This work finds, by PET-MAD-S 1.6 calculations with UPET, the biaxial strain in the (001) plane for which the density of MgCuSb (half-Heusler) equals 5.840 g/cm³ to within 0.010 g/cm³. The accessible settings are limited to -1.5, -0.75, 0, +0.75 and +1.5 %.

We start at 0 % and obtain 5.898 g/cm³. At this stage the result is too high. It is known that stretching a crystal usually lowers its density. The search therefore moves to +1.5 %, which yields 5.793 g/cm³.

A straight line through the last two runs reaches the target near +0.83 %. The nearest available setting, +0.75 %, gives 5.846 g/cm³. This lies within the tolerance of the target, so the search ends after three runs.